ScAl3 (Cu3Au type): finding the biaxial strain in the (001) plane that gives a chosen Fermi velocity

For ScAl3 (Cu3Au type) I wanted the biaxial strain in the (001) plane at which the Fermi velocity reaches 6.883 ×10⁵ m/s, within 0.020 ×10⁵ m/s. I searched for it with PBE calculations in VASP. The settings are limited to -1.5, -0.75, 0, +0.75 and +1.5 %, so any run has to use one of them.

The first run, at 0 %, gave 7.185 ×10⁵ m/s. The value is too high, and one run alone does not show the direction. A second run at +0.75 % gave 7.043 ×10⁵ m/s. Following a straight line through the last two runs leads to about +1.60 %. The nearest available setting, +1.5 %, gave 6.885 ×10⁵ m/s. Since this lies within the tolerance, no further runs were needed. The search took three runs in total.